# Worked problem: a target work function among films that contain silicon

Using PBEsol in GPAW, candidates among 12 films that contain silicon are calculated one by one until one has a work function within 0.05 eV of 4.70 eV. Earlier calculations give the following values of mean nearest-neighbour distance for the candidates.

| candidate | crystal structure | film | mean nearest-neighbour distance (Å) |
|---|---|---|---|
| W3Si4Ge2(100) | Fmm2 | 9.2 Å | 2.53 |
| ZrTiSiGe(100) | P2_1/m | 9.7 Å | 2.56 |
| AlMoSi(001) | – | 8 Å, Al at the surface | 2.59 |
| Si3GeC2(010) | Cc | 5.1 Å | 1.94 |
| HfNiSi4(11-20) | R-3m | 3.7 Å | 2.32 |
| HfCo2Si(110) | P4/mmm | 3.9 Å | 2.45 |
| TiTaSi2(010) | P-6m2 | 7.3 Å | 2.58 |
| NiSi(010) | Pmmn | 6.5 Å | 2.30 |
| Si3Sn2C(010) | Imm2 | 11.8 Å | 2.23 |
| FeSiGe(010) | Ima2 | 5.7 Å | 2.29 |
| Si4GeC(010) | Imm2 | 3.7 Å | 2.21 |
| Y2AlSi2(100) | Immm | 8.1 Å | 2.65 |

Among films that contain silicon, a larger mean nearest-neighbour distance has mostly gone with a smaller work function in earlier results, so the search uses this as a guide.

The first candidate is AlMoSi(001), with a work function of 3.39 eV. Too low. Next is Si4GeC(010), chosen for its smaller mean nearest-neighbour distance of 2.21 Å, and it gives 4.72 eV. After two runs, Si4GeC(010) gives 4.72 eV and so meets the target of 4.70 eV.